Among 12 films that contain phosphorus, we search for an ionisation energy of 5.194 eV, with a tolerance of 0.060 eV. The ionisation energy is calculated for one candidate after another, with LDA in VASP 6.6.1. The crystal structures were relaxed with PBEsol before these calculations. Earlier calculations give the band gap for each candidate. They are listed in the table below.

```
candidate       crystal structure    film  band gap (eV)
AsP(11-20)                    R3m   5.4 Å          0.252
AlGaPN(11-20)                P3m1   5.3 Å          0.936
Al3AsP2(11-20)               P3m1   3.9 Å          2.043
BP(10-10)                wurtzite  11.0 Å          0.469
NaLi5P2(11-20)               P3m1   4.3 Å          0.613
Al3As2P(100)                I-4m2   7.9 Å          1.078
AlIn2P3(100)                I-4m2   6.1 Å          0.416
AlP(11-20)               wurtzite   5.8 Å          1.207
NaPN2(110)                  I-42d   7.0 Å          2.848
InBP2(11-20)                  R3m   5.4 Å          0.177
AlPO4(001)                   P2_1  13.4 Å          4.537
TlSbPBr(11-20)                R3m   7.9 Å          1.039
```

I used a trend from earlier results for films that contain phosphorus. In these, a larger band gap mostly comes with a higher ionisation energy. First we calculate AlPO4(001). It gives 8.149 eV. Since the result is too high, we look for a smaller band gap. AlP(11-20) has 1.207 eV. Its result is 5.939 eV. This is too high. So we pick a crystal with a smaller band gap: AlIn2P3(100), with 0.416 eV. It gives 5.485 eV. The result is above the target. The next candidate should have a smaller band gap. We choose InBP2(11-20), at 0.177 eV. It gives 4.507 eV. That value is too low. We move to a larger band gap and take AsP(11-20), whose band gap is 0.252 eV. The result is 5.168 eV. That matches the target of 5.194 eV within the tolerance. The search ends with this crystal.